At which strain along [0001] under uniaxial stress does the uniaxial stress of CoNiTe2 (P-3m1) reach 1.5 GPa, within 0.2 GPa? Calculations with PBE in Quantum ESPRESSO 7.5 answer this. We can run at -2, -1, +1 and +2 % and at no other setting.

The first run, at +1 %, gives 1.1 GPa.

So far the result is too low, and more stretching needs more tensile stress. The search therefore moves to +2 %, with 2.1 GPa.

The search ends without a match. The target, 1.5 GPa, lies between the results for the neighbouring settings +1 % and +2 %, yet both miss it by more than the tolerance. +1 % comes closest, at 1.1 GPa. Linear interpolation puts the target near +1.4 %.